For CuBSe2 (I-42d), we look for the biaxial strain in the (100) plane at which the band gap equals 1.514 eV to within 0.010 eV. Each run uses r2SCAN in the unnamed code. Runs are possible only at -4.5, -3, -1.5 and 0 %, so the answer is limited to these settings.

The search begins at -1.5 %, which gives 1.617 eV. This is too high, and one run does not show which way to go. A second run at -3 % gives 1.520 eV. With this, the target is met and the search is complete.